CuCl (zinc blende): matching a target strain normal to the plane by varying the biaxial strain in the (110) plane

The question was at which biaxial strain in the (110) plane the strain normal to the plane of CuCl (zinc blende) reached −1.76 %, within 0.20 %. We answered it with GFN1-xTB calculations in tblite 0.8.0. The available settings were -1.5, -0.75, +0.75 and +1.5 %. No others could be used.

At +0.75 %, the first run gave −0.92 %. So far the result was too high. It is known that a crystal that is stretched in a plane usually gets thinner across it. That pointed to +1.5 % as the next setting. The run gave −1.85 %.

The target was −1.76 %, and this result fell within the tolerance. The search ended. The runs, interpolated, put exactly −1.76 % at about +1.427 %.